We seek the pressure at which Si5Sn2C (Cmm2) attains a lattice parameter a of 7.6257 Å, within 0.0060 Å, using PET-OMat-S calculations in UPET. Calculations are, however, available only at 0, 1, 2, 3 and 4 GPa, so the answer must be drawn from these settings alone.

At 0 GPa, the calculation yields 7.6843 Å.
It is known that pressure usually shortens the lattice parameters. As the result obtained so far is too high, the search moves accordingly to 1 GPa, where the value is 7.6536 Å.
A straight line through the last two runs reaches the target at about 1.9 GPa. The nearest available setting is 2 GPa, which gives 7.6253 Å.
With the target met to within the tolerance, nothing further is required.